Search over strain along [010] under uniaxial stress for a target uniaxial stress in MgZn2O3 (Imm2)

At which strain along [010] under uniaxial stress does the uniaxial stress of MgZn2O3 (Imm2) come to -2.515 GPa, to within 0.200 GPa? Calculations with PET-MAD-S 1.6 in UPET are used to answer this. Calculations are available only at the following settings: -2, -1, +1 and +2 %.

The first run, at +1 %, gives 1.035 GPa.

So far the result is too high. It is known that more stretching needs more tensile stress. The search therefore moves to -2 %, which yields -2.512 GPa. This value meets the target of -2.515 GPa within the tolerance, which concludes the search.